### Which of the crystals of space group P2/c has the wanted maximum zone-centre phonon frequency without LO shift

Which of 9 crystals of space group P2/c gives a maximum zone-centre phonon frequency without LO shift of 896.7 cm⁻¹? We accept results within 30.0 cm⁻¹. Calculations use PET-MAD-S 1.6 in UPET, one candidate at a time.

The mean nearest-neighbour distance of every candidate is already known from earlier calculations. Here they are.

```
candidate  mean nearest-neighbour distance (Å)
ZrTiO4                                  1.9525
ZrHfO4                                  2.0649
PdSn2Pb2                                2.8455
KSbSe2                                  2.7566
MgWS4                                   2.3240
ZrSiO4                                  1.8078
AlAgTe2O8                               1.9106
AlAgMo2O8                               1.8474
CsSbSe2                                 2.8225
```

In earlier results for crystals of space group P2/c, candidates whose mean nearest-neighbour distance is larger mostly have a maximum zone-centre phonon frequency without LO shift that is lower. We rely on this when choosing.

1. For ZrHfO4, the first candidate, we get 783.3 cm⁻¹.
2. This is too low. So we pick a crystal with a smaller mean nearest-neighbour distance: AlAgTe2O8, at 1.9106 Å. It gives 796.5 cm⁻¹.
3. Too low. We move to a smaller mean nearest-neighbour distance and try ZrSiO4 (1.8078 Å). The result is 942.8 cm⁻¹.
4. A straight line through the last two results puts the target at a mean nearest-neighbour distance of about 1.8402 Å. Of the remaining candidates, AlAgMo2O8 comes nearest (1.8474 Å). It gives 906.8 cm⁻¹.

This crystal meets the target of 896.7 cm⁻¹ within the tolerance. We stop here, after four runs.